Screening of crystals that contain ruthenium for a chosen maximum atomic spin moment

To find which of 10 crystals that contain ruthenium has a maximum atomic spin moment of 1.027 μB within 0.050 μB, I calculated the candidates one by one using the unnamed plane-wave code at the r2SCAN level. The crystal structures were relaxed beforehand with a different method, PBEsol. I list below the density of states near the Fermi level of the candidates, as known from earlier calculations.

\begin{tabular}{lrr}
\hline
candidate & structure & DOS within 0.2 eV of the Fermi level (states/eV per atom) \\
\hline
Cr3RuAs4 & P2/m & 0.442 \\
Sr2ZrRuO6 & P4/mmm & 0.166 \\
CoRu2Sn & Heusler & 0.768 \\
CoNiPtRu & P4mm & 0.937 \\
CoRuSiGe & P2\_1 & 0.091 \\
BaCaRu2O6 & P4/mmm & 0.235 \\
CoRu & Pm & 1.191 \\
SrCaRu2O6 & I-42m & 0.265 \\
Sr2RuPbO6 & P4/mmm & 0.254 \\
Ni6PtRu & Pmm2 & 1.179 \\
\hline
\end{tabular}

For crystals that contain ruthenium, earlier results indicate that the maximum atomic spin moment is mostly larger where the density of states near the Fermi level is higher. I chose the candidates accordingly.

I began with Sr2RuPbO6, which gave 1.396 μB. The value was too high. CoRuSiGe has a lower density of states near the Fermi level (0.091 states/eV per atom) and gave 1.058 μB. The calculation for CoRuSiGe gave 1.058 μB, which meets the target of 1.027 μB.